At what biaxial strain in the (001) plane does the density of states near the Fermi level of LaRh2As2 (P4/nmm) reach 0.72 states/eV per atom, to within 0.01 states/eV per atom? We answer this with PW91 calculations in FLEUR. We take the structures as relaxed with r2SCAN, a separate method from the one behind the tabulated values. Since calculations could be done at -1.5, -0.75, 0, +0.75 and +1.5 % only, the question must be answered among these values.

We begin at 0 % and obtain 0.68 states/eV per atom. The value is below the target. With only one point we cannot tell the direction, so we try +0.75 % as well, which gives 0.72 states/eV per atom. That is close enough to 0.72 states/eV per atom, and the search stops after two runs.